**Finding the biaxial strain in the (0001) plane at which NbWSeS3 (P3m1) reaches a target strain normal to the plane**

Which biaxial strain in the (0001) plane gives NbWSeS3 (P3m1) a strain normal to the plane of -0.35 %, within 0.06 %? Runs with PBE+D3(BJ) in GPAW are carried out until this is settled. The setup permits calculations at -2.4, -1.2, +1.2 and +2.4 %, and no other values can be chosen.

At -2.4 %, the calculation yields 0.56 %. The value obtained so far is too high. Since a crystal that is stretched in a plane usually gets thinner across it, the next run uses +1.2 %, which gives -0.36 %. The result falls within the tolerance, and the search stops after two runs.